Our aim was to locate the biaxial strain in the (11-20) plane at which Sc2Al2InN5 (R-3m) has a density of 5.34 g/cm³, allowing a deviation of 0.01 g/cm³, and we did this through a series of PBE calculations in VASP 6.6.1. The set of settings we were able to run comprises -3.6, -2.4, -1.2 and 0 % and nothing else.

The search opened with a run at −3.6 %, which gave 5.43 g/cm³. The value obtained so far was too high, and since stretching a crystal usually lowers its density, the search moved to −1.2 %, which gave 5.24 g/cm³. A straight line through the last two runs reaches the target at about −2.5 %. The nearest available setting is −2.4 %, and the run there gave 5.34 g/cm³. That is close enough to the target of 5.34 g/cm³, and no further runs were needed.